The target is an electron affinity of 2.437 eV for Al2O3 (C2/m), within 0.010 eV. The setting to vary is the thickness of a film with (100) faces. Each run uses revPBE+D3(BJ) in CP2K. Before these calculations, the structures were relaxed with PBEsol. The choice of setting is limited to 5.7, 11.5, 17.2 and 22.9 Å.

We begin at 17.2 Å and get 2.382 eV. The value is below the target. The direction is not yet known. A second run at 22.9 Å gives 2.355 eV.

Wrong direction. The next run is at 5.7 Å, on the other side. It gives 2.602 eV. The target lies between the results at 5.7 Å and 17.2 Å. So the next run is at 11.5 Å, between them. It gives 2.434 eV. This meets the target 2.437 eV. No further runs are needed.